For GeO2 (rutile), the biaxial strain in the (110) plane was sought at which the minimum direct gap equalled 4.153 eV to within 0.030 eV. All runs used mBJ in VASP. Before these calculations, all structures were relaxed with r2SCAN. The calculations could be set up at -2.25, -1.5, -0.75 and 0 % and at no other settings.

The first run, at 0 %, gave 3.726 eV. The initial setting was at one end of the range, and the result was too low. All remaining candidates lay on one side of it. The next run used −1.5 % and gave 4.133 eV. The result met the target of 4.153 eV within the tolerance, so no further runs were made.